So here's the problem: for NaInO2 (R-3m), what strain along [0001] under uniaxial stress gives a phonon-limited electron mobility at 300 K of 195 cm²/(V s), to within 1 cm²/(V s)? We'll work it out with PBEsol calculations in Quantum ESPRESSO. For the mobility, the bands were fitted to HSE06 in VASP, and the electron–phonon couplings come from a GGA in Quantum ESPRESSO. The set of possible runs is limited to -2.25, -1.5, -0.75 and 0 %.

The first run, at 0 %, gives 187 cm²/(V s). So the opening run was at the edge of the range, and it gave too low a value. There is no room to go further out, which means every remaining candidate is on one side. We take -1.5 % next and get 203 cm²/(V s).

A linear estimate from the last two points puts the target near -0.75 %. So we go to -0.75 %, the closest available setting, and get 195 cm²/(V s). This is close enough to the target of 195 cm²/(V s), and we can stop.